For GeAs2Te2S2 (Imm2), the pressure was sought at which the change in volume per atom equalled -7.50 % to within 0.30 %. The change in volume per atom was calculated with PET-MAD-S 1.6 using UPET. Only the settings 1, 2, 3 and 4 GPa were accessible to the calculations.

The first run, at 1 GPa, gave -2.31 %. Because the opening run sat at an extreme of the range and its result exceeded the target, the search continued from the one side left open. Setting 3 GPa was tried next and yielded -6.10 %.

Drawing a straight line through the two most recent results gave an estimate of about 3.7 GPa. At 4 GPa, the nearest setting available, the value was -7.69 %. As this was within the tolerance, the search stopped at that point.

The table below lists each of these runs in the order in which it was performed.

| pressure (GPa) | change in volume (%) |
|---|---|
| 1 | -2.31 |
| 3 | -6.10 |
| 4 | -7.69 |